Here we have 10 crystals that contain sulfur, and we want the one whose Fermi velocity is 8.498 ×10⁵ m/s, give or take 0.200 ×10⁵ m/s. The Fermi velocity of each candidate gets calculated with PBEsol in CP2K 2026.2, one after the other. So we start from what earlier calculations give for the mean nearest-neighbour distance of each candidate:

```json
[
  {"candidate": "Hf2SN (P4/mmm)", "mean nearest-neighbour distance (Å)": 2.409},
  {"candidate": "HgSbS2 (R-3m)", "mean nearest-neighbour distance (Å)": 2.819},
  {"candidate": "NbS (WC type)", "mean nearest-neighbour distance (Å)": 2.513},
  {"candidate": "CoS (rock salt)", "mean nearest-neighbour distance (Å)": 2.304},
  {"candidate": "Ni2SeS (P3m1)", "mean nearest-neighbour distance (Å)": 2.182},
  {"candidate": "ScS (rock salt)", "mean nearest-neighbour distance (Å)": 2.574},
  {"candidate": "VS (WC type)", "mean nearest-neighbour distance (Å)": 2.362},
  {"candidate": "LaS (rock salt)", "mean nearest-neighbour distance (Å)": 2.917},
  {"candidate": "CaCuSO (Pmmm)", "mean nearest-neighbour distance (Å)": 2.238},
  {"candidate": "YS (rock salt)", "mean nearest-neighbour distance (Å)": 2.729}
]
```

Here is what guides the choice: among crystals that contain sulfur, a larger mean nearest-neighbour distance mostly goes with a higher Fermi velocity, going by earlier results. Starting with VS, we get a Fermi velocity of 3.648 ×10⁵ m/s. Below the target. Next is LaS, whose mean nearest-neighbour distance is larger at 2.917 Å, giving 8.571 ×10⁵ m/s. This is the crystal that meets 8.498 ×10⁵ m/s, and we stop.